### Selecting from crystals of space group I-42d by minimum direct gap

Among 10 crystals of space group I-42d, we look for a minimum direct gap of 1.3 eV, to within 0.1 eV, running PBEsol in GPAW for one candidate after another. Each candidate's mean nearest-neighbour distance, known from earlier calculations, is shown in the table.

```
candidate	mean nearest-neighbour distance (Å)
SnS2	2.4103
CuBTe2	2.3406
SiSe2	2.2946
LiInTe2	2.7483
SnO2	1.9481
ZrSe2	2.5232
AlInAs2	2.5034
SnSe2	2.5496
GeS2	2.2363
AlAgS2	2.3267
```

The choice is guided by earlier results for crystals of space group I-42d: where the mean nearest-neighbour distance is larger, the minimum direct gap is mostly smaller.

The first candidate is SnO2, and its minimum direct gap comes out as 2.4 eV. Above target, so the search moves to a larger mean nearest-neighbour distance: CuBTe2 at 2.3406 Å gives 1.1 eV. Linear estimate: a mean nearest-neighbour distance near 2.2802 Å. The closest remaining candidate is SiSe2 at 2.2946 Å, which yields 2.3 eV. Too high. Turning to a larger mean nearest-neighbour distance, the next candidate is AlAgS2 (2.3267 Å), which gives 1.8 eV. No untried candidate has a mean nearest-neighbour distance between 2.3267 Å and 2.3406 Å, which is where the results so far and the search rule place the wanted crystal. The search therefore stops here. Of all results, the one for CuBTe2 came closest, with 1.1 eV.